Mean nearest-neighbour distance of MgSn2O5 (Cmcm) as a function of strain along [010] under uniaxial stress

We want the strain along [010] under uniaxial stress that brings the mean nearest-neighbour distance of MgSn2O5 (Cmcm) to 2.032 Å. A deviation of up to 0.001 Å is accepted. The runs use MACE-MPA-0+D3(BJ), in MACE. Only a fixed set of settings is allowed: -1, 0, +1 and +2 %.

We start at 0 %. The result is 2.022 Å. The result so far is too low. Physics gives a guide here: stretching a crystal usually moves its atoms apart. Following it, we choose +1 % and obtain 2.027 Å. On a straight line through the last two results, the target lies at about +2.0 %. At +2 %, the nearest available setting, we get 2.032 Å. This meets the target of 2.032 Å. We stop here.